The question is this. Which of 11 crystals of space group Amm2 that contain oxygen has an effective hole mass of 0.52 mₑ, within 0.06 mₑ? The effective hole mass is calculated for one candidate at a time, with PBEsol in SIESTA 5.4.2.

Earlier calculations give the minimum direct gap for every candidate. The following table lists them.

```
candidate  minimum direct gap (eV)
KLaZr2O6                     3.257
MgZn2CdO4                    0.742
BaZr2PbO6                    3.701
Li2TaNbO6                    3.336
TaVSb2O10                    1.214
CaZnCd2O4                    0.646
K2TaVO6                      2.314
ScTaPb2O6                    2.581
BaSrHf2O6                    2.957
CaZr2PbO6                    3.148
KScZr2O6                     3.699
```

Among crystals of space group Amm2 that contain oxygen, a larger minimum direct gap mostly goes with a larger effective hole mass. We use this to guide the search.

The search starts with Li2TaNbO6, which gives 3.04 mₑ. The value is too high. A smaller minimum direct gap is called for, so CaZnCd2O4 comes next (0.646 eV). The result is 0.45 mₑ. The last two results define a straight line. It reaches the target at a minimum direct gap of about 0.719 eV. Among those left, MgZn2CdO4 is closest, at 0.742 eV, and gives 0.51 mₑ. This is the crystal we were looking for.